**Search over biaxial strain in the (010) plane for a prescribed density of BaZr2SnO6 (Pmm2)**

At which biaxial strain in the (010) plane does the density of BaZr2SnO6 (Pmm2) come to 5.95 g/cm³ within 0.01 g/cm³? This was determined from a series of MACE-MPA-0 calculations performed with MACE. Runs are available at -3.6, -2.4, -1.2 and 0 % and at no other settings.

A calculation at 0 % gives a value of 5.78 g/cm³. The value obtained so far is too low. Since stretching a crystal usually lowers its density, the next run was made at -2.4 %, which gives 5.95 g/cm³. With the target of 5.95 g/cm³ now matched within the tolerance, the search ends after two runs.